The question is which pressure brings the effective hole mass of AsI3 (R-3) to 0.805 mₑ, within 0.020 mₑ. Calculations with rev-vdW-DF2 in VASP answer it. The set of possible settings is limited to 0, 1, 2 and 4 GPa.

At 0 GPa, the first result is 0.952 mₑ. The first setting lay at the edge of the range. The resulting value was too high. The search could only continue in one direction. It continued with 1 GPa. The value there is 0.798 mₑ. This meets the target of 0.805 mₑ within the tolerance. The search stops after two runs. Between the runs, the value 0.805 mₑ would fall at roughly 0.95 GPa.